### Search over share of Nb replaced by Ta for a given Poisson's ratio in Nb3AsP2 (Cm)

Calculations with MACE-MPA-0 in MACE serve to determine the share of Nb replaced by Ta at which Nb3AsP2 (Cm) reaches a Poisson's ratio of 0.2492, within 0.0010. Calculations can be carried out only at the following settings: 33.3, 50, 83.3 and 100 %.

A first run at 50 % yields 0.2618.

The result lies above the target, but one run cannot tell which way to move. At 100 %, the second run gives 0.2463.

A straight line through the last two runs reaches the target at about 91 %. The nearest available setting is 83.3 %, which gives 0.2493.

That result lies within the tolerance, so the search stops here after three runs.